Transverse speed of sound among crystals that contain tellurium

To find which of 11 crystals that contain tellurium came to a transverse speed of sound of 1.65 km/s, within 0.03 km/s, candidates were calculated singly in LAMMPS with Stillinger-Weber. The following table lists the volume per atom of every candidate, as obtained in earlier calculations.

```
candidate           volume per atom (Å³)
ZnCd3TeSe2S (Amm2)                26.968
Cd2TeSe (P-4m2)                   30.734
Zn12Te10SeS (P1)                  27.076
ZnCd4HgTe6 (Pm)                   32.931
Zn4Te3S (Cc)                      26.111
Zn4HgTeSe4 (Imm2)                 24.958
Zn5TeSe4 (R3m)                    24.020
Zn2HgTe3 (P6_3mc)                 30.041
Hg5TeSe2S2 (I-4m2)                27.865
Cd4Te3Se (Pmm2)                   32.311
Hg3TeS2 (I-4m2)                   27.658
```

The choice of candidates followed earlier results for crystals that contain tellurium, in which a larger volume per atom mostly came with a lower transverse speed of sound. First, Zn5TeSe4 was taken, giving a transverse speed of sound of 2.43 km/s. The value lay above the target, so Zn2HgTe3, with a larger volume per atom (30.041 Å³), followed. It gave 1.66 km/s. With this result the crystal sought was found, and no further candidates were calculated.